## Worked exercise: setting the mean nearest-neighbour distance of Bi6Te5Se (P3m1) through the strain along [1-100] under uniaxial stress

The exercise asked at which strain along [1-100] under uniaxial stress the mean nearest-neighbour distance of Bi6Te5Se (P3m1) reached 3.044 Å, within 0.001 Å. Calculations with LDA in CP2K were used to answer it. Calculations were limited to the settings -2, -1, 0, +1 and +2 %.

A first run was made at 0 %. It gave 3.059 Å. Given a value that was too high, and given that stretching a crystal usually moves its atoms apart, the search moved to −2 %. The calculation returned 3.044 Å. This fell within the tolerance, so the search was complete after two runs.